# Search for the biaxial strain in the (0001) plane that gives Ga2SeS (P6_3mc) the wanted density

For Ga2SeS (P6_3mc), the biaxial strain in the (0001) plane was sought at which the calculated density equals 4.561 g/cm³ within 0.005 g/cm³. All runs used r2SCAN+D3(BJ) in VASP. Runs are restricted to -1.5, -1, -0.5 and 0 %.

A value of 4.527 g/cm³ is obtained in the first run, at 0 %. Because stretching a crystal usually lowers its density, a result that is too low points to −1 % as the next setting. That run gives 4.598 g/cm³. From a straight line through the two most recent results, the target should be met at roughly −0.48 %. At −0.5 %, the nearest available setting, the result is 4.561 g/cm³. With this value inside the tolerance, the search is complete.